## The strain along [001] under uniaxial stress at which TiNbN2 (P4/mmm) has the wanted Fermi velocity

The question is which strain along [001] under uniaxial stress gives TiNbN2 (P4/mmm) a Fermi velocity of 8.436 ×10⁵ m/s, to within 0.004 ×10⁵ m/s. I answered it with PBEsol calculations in GPAW 26.7.0. Runs are only available at -0.5, 0, +0.5 and +1 %.

Starting at 0 %: 8.425 ×10⁵ m/s.
That falls short, and the direction isn't clear from one run. At +0.5 % I get 8.395 ×10⁵ m/s.
That made it worse, so the next run is at −0.5 % on the other side, giving 8.443 ×10⁵ m/s.
So the search ends without a match. Between neighbouring settings −0.5 % and 0 % the result passes 8.436 ×10⁵ m/s, but neither is close enough. Best is −0.5 %, giving 8.443 ×10⁵ m/s. Interpolating linearly, 8.436 ×10⁵ m/s would be reached at about −0.31 %.

The table lists every run from above in the order it was made.

<table>
<tr><th>strain (%)</th><th>mean Fermi velocity (×10⁵ m/s)</th></tr>
<tr><td>0</td><td>8.425</td></tr>
<tr><td>0.5</td><td>8.395</td></tr>
<tr><td>−0.5</td><td>8.443</td></tr>
</table>